The volume per atom of BeHgS2 (R3m) depends on the strain along [0001] under uniaxial stress. We seek the setting that gives 19.21 Å³, within 0.01 Å³, using calculations with PBEsol in Quantum ESPRESSO 7.5. Calculations are available only at the following settings: 0, +1.2, +2.4 and +3.6 %.

At +3.6 %, the initial run gives 19.40 Å³. Because stretching a crystal usually gives it more volume, a result that is too high tells us on which side of the current setting to look. The next run uses +2.4 % and yields 19.33 Å³. A straight line through the last two runs reaches the target at about +0.3 %. The nearest available setting is 0 %, which gives 19.21 Å³. The result therefore meets the target within the tolerance. In total, three runs were needed.

We now collect the runs described above in a single table, keeping the order in which they were made.

```
strain (%)  volume per atom (Å³)
3.6                        19.40
2.4                        19.33
0                          19.21
```